Here is the question. At which biaxial strain in the (0001) plane does the mean nearest-neighbour distance of Cd6TeS5 (P3m1) reach 2.5413 Å, within 0.0007 Å? We answer it with PBEsol calculations in VASP 6.6.1. There are runs at -2.25, -1.5, -0.75 and 0 %. Those are the only settings we can use.

We start at −1.5 %. The result is 2.5363 Å.
Right now we are too low. From physics, stretching a crystal usually moves its atoms apart. So the next run should use −0.75 %. That run gives 2.5409 Å.
This meets the target 2.5413 Å within the tolerance. No more runs are needed.